The question here concerns AlGa2InO6 (Cm): for what biaxial strain in the (010) plane is its density equal to 5.70 g/cm³, within 0.01 g/cm³? I address it with PBEsol, as implemented in VASP 6.6.1. The available data are limited to the settings -1.5, -0.75, 0, +0.75 and +1.5 %.

I started the search at 0 %, where the value comes out as 5.64 g/cm³. It is known that stretching a crystal usually lowers its density. With the current value too low, this points me towards -0.75 %, where the result is 5.70 g/cm³. That is close enough to 5.70 g/cm³, and the search is complete.